**Search over strain along [010] under uniaxial stress for a target mean nearest-neighbour distance of TaW (Cmmm)**

For TaW (Cmmm), the question was at which strain along [010] under uniaxial stress its mean nearest-neighbour distance would equal 2.7813 Å, within 0.0008 Å. It was answered with EAM calculations run in LAMMPS 22 Jul 2025. Runs were possible only at 0, +1, +2 and +3 %.

The starting point was 0 %, where the value came out as 2.7895 Å. Starting from an extreme setting gave a value that was too high. With every remaining setting on one side, +2 % was tried next, and the result was 2.7811 Å. This met the target within the tolerance. In all, two runs were made.